Sought is the one among 14 films that contain zinc whose ionisation energy equals 2.368 eV within 0.200 eV. Each candidate is calculated in turn with r2SCAN using the unnamed plane-wave code.

Earlier calculations give the following values of band gap for the candidates.

```
candidate,crystal structure,film,band gap (eV)
ZnCd2S3(100),C2,18.0 Å,2.0
MgZn4S5(100),Imm2,7.6 Å,3.2
InGaZnO4(11-20),R3m,8.2 Å,1.9
Sr2ZnAsP(110),Cmc2_1,4.1 Å,1.4
Ba3ZnN2O(110),P4/mmm,14.4 Å,0.6
Zn2Cd3Te3S2(11-20),R3m,6.4 Å,2.1
Zn2BeSe2S(11-20),P3m1,5.7 Å,2.6
ZnSiO3(11-20),R-3,4.8 Å,3.4
ZnCdSeS(11-20),R3m,10.0 Å,2.0
Zn7Al7As2P5S7(11-20),–,"13 Å, As at the surface",2.2
Zn2CdSe3(10-10),P6_3mc,10.6 Å,1.8
ZnS(10-10),P6_3mc,11.1 Å,1.5
Mg4Zn3O7(001),C2/m,13.4 Å,2.2
ZnGeO3(001),Pnma,10.0 Å,2.0
```

For films that contain zinc, earlier results point to a trend: a larger band gap mostly comes with a higher ionisation energy. The choice of candidates follows it.

For Zn2Cd3Te3S2(11-20), the first candidate, the result is 5.707 eV. Too high. Moving to a smaller band gap, the next choice is Ba3ZnN2O(110) (0.6 eV), which yields 2.420 eV. With this crystal found, the search is complete after two runs.